This section describes a search over 9 point defects in crystals that contain zirconium. The target is a defect formation energy of 1.38 eV, with a tolerance of 0.20 eV, and each defect formation energy is computed with PET-OMat-S in UPET, one candidate at a time. Earlier calculations provide the maximum shift of a host atom of every candidate, as summarized in the following table.

```
candidate,crystal structure,defect,max. shift of a host atom (Å)
ZrTiN2,R-3m,"N vacancy (next to 3 Ti and 3 Zr), cell of 31 atoms",0.093
Ba3ZrSn2O9,P4/mmm,"Zr-on-Sn antisite, cell of 30 atoms",0.025
Zr4Co4BiSb3,P-43m,"Co interstitial, cell of 25 atoms",0.076
ZrSi,Cmcm,"Si interstitial, cell of 25 atoms",0.452
Zr2As3P,Pm,"P vacancy (7-fold site), cell of 23 atoms",0.136
Zr2HfS6,P-3m1,"Zr-on-Hf antisite, cell of 36 atoms",0.027
Zr3N4,I-43d,"Zr vacancy, cell of 27 atoms",0.667
Zr3InN2,P6_3/mmc,"N vacancy, cell of 35 atoms",0.076
Zr3W2Si3,P6_3/mcm,"W-on-Zr antisite, cell of 32 atoms",0.096
```

In point defects in crystals that contain zirconium, as earlier results show, the defect formation energy is mostly higher when the maximum shift of a host atom is larger. This served as our guide in the search. Our first candidate, the W-on-Zr antisite in Zr3W2Si3, gives a defect formation energy of 1.75 eV. To bring the value down, we take the Co interstitial in Zr4Co4BiSb3, which has a smaller maximum shift of a host atom (0.076 Å). This gives 1.52 eV. Since this crystal meets the target, we stop here.